Target net spin moment per atom: a search among crystals of space group P3m1

The aim is to find, among 14 crystals of space group P3m1, one with a net spin moment per atom of 0.130 μB within 0.007 μB. Candidates are calculated one by one using PBE in CP2K. Structural relaxation was carried out separately, using PBE+D3(BJ), before the properties were calculated.

The density of states near the Fermi level of each candidate is known from earlier calculations and is listed below.

| candidate | DOS within 0.2 eV of the Fermi level (states/eV per atom) |
|---|---|
| ReWTeSe3 | 0.5 |
| TaReSe3S | 0.8 |
| VSnSe2S2 | 0.4 |
| TaReSe2S2 | 0.8 |
| VReSe2S2 | 0.8 |
| ReWTeS3 | 0.4 |
| VMoSe2S2 | 0.3 |
| ZrVSe2S2 | 0.4 |
| Re2Te3Se | 0.9 |
| Ti2VTe3Se3 | 0.5 |
| ReWSe2S2 | 0.5 |
| NbReSe2S2 | 0.7 |
| NbFeS4 | 1.1 |
| VMoSeS3 | 0.3 |

Among crystals of space group P3m1, a higher density of states near the Fermi level has mostly gone with a smaller net spin moment per atom in earlier results. The search uses this to decide which candidate to try.

1. First, VReSe2S2 is calculated, giving 0.000 μB.
2. Since the value is too low, VMoSe2S2 is tried next because of its lower density of states near the Fermi level of 0.3 states/eV per atom. Its result is 0.128 μB.

This is the crystal the search was looking for, so it ends here.